This search looks for a crystal with a minimum optical phonon frequency of 71 cm⁻¹, within 2 cm⁻¹, among 10 crystals of space group I-4m2 that contain arsenic. Each candidate in turn gets a PBE calculation in the unnamed code. The table below collects the volume per atom of the candidates from earlier calculations.

| candidate | volume per atom (Å³) |
|---|---|
| RbCa2AsSe | 41.1 |
| In3As2P | 28.5 |
| GaIn4As2P3 | 26.5 |
| GaIn4As5 | 28.4 |
| Ga3BiAs2 | 26.7 |
| RbMg2AsSe | 32.9 |
| AlGa4As5 | 23.7 |
| Al3As2P | 22.6 |
| GaIn4Sb3As2 | 32.3 |
| In3AsP2 | 27.5 |

For crystals of space group I-4m2 that contain arsenic, earlier results indicate that the volume per atom and the minimum optical phonon frequency mostly move in opposite directions. The search therefore picks candidates by their volume per atom.

For the first candidate, GaIn4Sb3As2, the calculation yields a minimum optical phonon frequency of 33 cm⁻¹. The result lies below the target. We move to a smaller volume per atom and take Al3As2P (22.6 Å³), which yields 93 cm⁻¹. The last two results suggest, by a linear estimate, a volume per atom of about 26.2 Å³, so the next candidate is GaIn4As2P3 (26.5 Å³). Its result is 48 cm⁻¹. We next calculate AlGa4As5, whose volume per atom of 23.7 Å³ lies nearest to the estimate of about 24.5 Å³ from a straight line through the last two results. It gives 58 cm⁻¹. After four runs, the search stops without a crystal that meets the target of 71 cm⁻¹. The trend in the results and the guiding rule point to volume per atom between 22.6 Å³ and 23.7 Å³. No remaining candidate lies in that interval. AlGa4As5 comes closest, with 58 cm⁻¹.